At which pressure does the density of Hg2O (Pn-3m) reach 9.91 g/cm³, within 0.02 g/cm³? Calculations with r2SCAN in VASP answer this. Calculations are available only at the following settings: 0, 0.5, 1, 1.5 and 2 GPa.

The search begins at 0.5 GPa, where the result is 9.99 g/cm³. The value so far is too high. Since pressure raises the density, the next setting should lie on the side this indicates, so we try 0 GPa. It gives 9.90 g/cm³. The search therefore ends after two runs, since the result is within the tolerance.